# A target volume per atom among crystals that contain niobium

Calculations with LDA in SIESTA are used to find which of 13 crystals that contain niobium reaches a volume per atom of 25.3 Å³, within 0.4 Å³. We go through the candidates one by one. The mean atomic mass is already known for every candidate. It is listed below.

```
candidate          mean atomic mass (u)
Nb3RuO8 (Immm)                    42.32
NbW2MoSe8 (Pmm2)                  99.03
NbW3Se4S4 (Pm)                    90.71
NbMo2Ge6 (C222)                   80.07
NaNbO3 (R3m)                      32.78
NbMoN2 (P-3m1)                    54.22
Nb2Si3C5 (R3m)                    33.01
Ti2NbN3 (I4/mmm)                  38.44
Na2TaNbO6 (P4/m)                  41.58
TaNbCN (C2)                       74.97
NbWTe4 (Pmn2_1)                  131.19
Nb6AlP (Pm-3)                     76.92
TaNb3As2P2 (Pmm2)                 83.93
```

Among crystals that contain niobium, a higher mean atomic mass has mostly gone with a larger volume per atom in earlier results. This helps us decide which candidate to try.

1. The search opens with TaNbCN, whose volume per atom turns out to be 10.8 Å³.
2. The value is below the target. We therefore choose NbWTe4, which has a higher mean atomic mass of 131.19 u, and obtain 25.0 Å³.

The result lies within the tolerance, so we have found the crystal we wanted after two runs.